# Screening crystals that contain iridium for a target Fermi velocity

Among 13 crystals that contain iridium, one with a Fermi velocity of 5.47 ×10⁵ m/s, within 0.10 ×10⁵ m/s, was sought. Candidates were calculated one after another with PBE, using ABINIT. The following table lists the volume per atom of every candidate, as obtained in earlier calculations.

\begin{tabular}{lrr}
\hline
candidate & structure & volume per atom (Å³) \\
\hline
IrMo3 & Pmm2 & 15.5 \\
NbPtIrW & Pmm2 & 15.8 \\
TaCo2Ir & P4/mmm & 13.2 \\
AlCoNiIr & F-43m & 12.5 \\
TaRh2Ir & P4/mmm & 14.9 \\
CoIr & NiAs type & 12.9 \\
Al2Ir & P4/mmm & 17.2 \\
TaPtIrW & Pmm2 & 15.8 \\
PtIrRuW & Pmm2 & 14.9 \\
NiIrRu2 & P-6m2 & 13.4 \\
AlCoCuIr & F-43m & 12.7 \\
AgIr & WC type & 15.9 \\
TaCu2Ir & P4/mmm & 14.3 \\
\hline
\end{tabular}

Among crystals that contain iridium, a larger volume per atom had mostly gone with a higher Fermi velocity in earlier results. The choice was guided by this. For the first candidate, NiIrRu2, the result was 3.67 ×10⁵ m/s. The result was too low, so a crystal with a larger volume per atom was taken next: TaRh2Ir, whose volume per atom is 14.9 Å³. It gave 5.47 ×10⁵ m/s. This crystal matched the target of 5.47 ×10⁵ m/s, and the search was ended after two runs.